# TiRuO3 (R3c): setting the volume per atom through the choice of pressure

I searched for the pressure that gives TiRuO3 (R3c) a volume per atom of 10.06 Å³, accepting a deviation of 0.02 Å³. All runs used r2SCAN with VASP 6.6.1. No settings other than 0, 2.5, 5 and 10 GPa can be used for the runs.

At 2.5 GPa, the calculation gives 10.17 Å³.

Because pressure lowers the volume per atom, and the current value is too high, the appropriate next step is 5 GPa. The run there gives 10.06 Å³. This lies within the tolerance, so the search ends here.